A density of 4.01 g/cm³, within 0.01 g/cm³, is targeted for Sc3Al2N5 (R-3m) by varying the biaxial strain in the (0001) plane. All runs were made in VASP with PBE. Only a fixed set of settings can be used for the runs, namely 0, +0.8, +1.6 and +2.4 %.

The initial run was done at 0 % and yields 4.17 g/cm³. The value so far is too high. Since stretching a crystal usually lowers its density, the next run uses +0.8 %, which gives 4.12 g/cm³. A linear estimate from the last two runs puts the target at about +2.56 %. The closest setting available, +2.4 %, was used and gives 4.01 g/cm³. The result is close enough to the target of 4.01 g/cm³, and three runs were needed in total.